The pressure at which the mean nearest-neighbour distance of HfCo2Si2 (I4/mmm) reaches 2.293 Å, within 0.002 Å, was determined by calculations with PBEsol in VASP 6.6.1. Runs can only be carried out at the following settings: 0, 4, 8, 12 and 16 GPa.

A first run was made at 0 GPa and gave 2.342 Å. The run so far gave a value that is too high, and pressure usually brings the atoms closer together. This points towards 8 GPa, which was run next and gave 2.316 Å. The last two runs, joined by a straight line, reach the target at about 15.1 GPa. The run at 16 GPa, the nearest available setting, gave 2.293 Å. The tolerance is met by this value, so the search was concluded.